Target: lattice parameter a of 6.984 Å (tolerance 0.080 Å). Candidates: 10 crystals of space group P31m that contain sulfur. Method: PET-OMat-S, UPET 0.3.1, one candidate per run. The candidates and their known mean atomic mass:

```
candidate,mean atomic mass (u)
Cd3SeS2,80.1
Pb3SeS2,127.4
Cd12Te2SeS9,82.2
Zn6Se5S,68.3
Mg2Zn3SnSe3S3,58.0
Zn5CdS6,52.6
Cd6Te2SeS3,92.1
Zn3Cd3TeSe3S2,80.2
Pb6Te3SeS2,147.4
Zn3SiGe2C3S3,41.8
```

Among crystals of space group P31m that contain sulfur, a higher mean atomic mass has mostly gone with a larger lattice parameter a in earlier results, and the search uses this.

1. Pb3SeS2 is calculated first. Result: 8.813 Å.
2. Since the value is above the target, Mg2Zn3SnSe3S3 is chosen for its lower mean atomic mass (58.0 u). Result: 6.976 Å.

This crystal is the one that was looked for.